Using PBE+D3(BJ) in the unnamed plane-wave code, we search for the biaxial strain in the plane normal to [001] that gives C (graphite) a volume per atom of 9.10 Å³, within 0.02 Å³. The choice is limited to 0, +0.38, +1.24 and +2.26 %, because runs were possible only at these settings.

We start at 0 %, which gives 8.85 Å³. Up to this point the value was too low. It is known that stretching a crystal usually gives it more volume, so the search moved to +1.24 % and obtained 9.10 Å³. The result lies close enough to 9.10 Å³ to count as a match, and the search stopped here.